The task is to find, among 11 point defects in crystals that contain titanium, one whose maximum gap near the Fermi level equals 2.87 eV within 0.10 eV. Each candidate is calculated in turn with Quantum ESPRESSO at the PBEsol level.

The table below lists the candidates together with their distance to the site's neighbours, as obtained in earlier calculations.

```
candidate   crystal structure                      defect  mean distance to neighbours (Å)
HfTi2GeO8                  P3                     12.5% N                             1.95
TiO2                       C2   F-doped, cell of 24 atoms                             1.94
Ti3GeO8                  C222                     4.17% N                             1.97
SrTi2PbO6                Pmm2                     16.7% N                             2.06
Cs2TiF6                 P-3m1                     5.56% O                             1.90
ZrTi2Pb3O9                 Pm  In-doped, cell of 30 atoms                             2.16
TiPtSn           half-Heusler  Hf-doped, cell of 24 atoms                             2.70
Hf3TiO8                 P-43m  Ta-doped, cell of 48 atoms                             1.90
SrTiO3       cubic perovskite  Ba-doped, cell of 40 atoms                             2.80
HfTiO4               P2_12_12  Ga-doped, cell of 24 atoms                             2.01
TiSiC2                 P6_3mc   V-doped, cell of 32 atoms                             1.92
```

For point defects in crystals that contain titanium, a smaller maximum gap near the Fermi level has mostly been found together with a larger distance to the site's neighbours in earlier results, and candidates are chosen on this basis. The first candidate is Ba-doped SrTiO3, and its maximum gap near the Fermi level comes out as 1.84 eV. Too low a value calls for a smaller distance to the site's neighbours, and Hf-doped TiPtSn, with 2.70 Å, is calculated next, yielding 0.80 eV. For Hf-doped TiPtSn, the rule of thumb fails, as the result departs from the target. Other factors besides the distance to the site's neighbours must play a part, and the search proceeds. Since the result is too low, a smaller distance to the site's neighbours is required. The candidate SrTi2PbO6 with 16.7% N (2.06 Å) gives 0.84 eV. The value falls short of the target. Next, Cs2TiF6 with 5.56% O is chosen for its smaller distance to the site's neighbours (1.90 Å), and 2.84 eV is obtained. This is the crystal that was sought, and the search ends after four runs.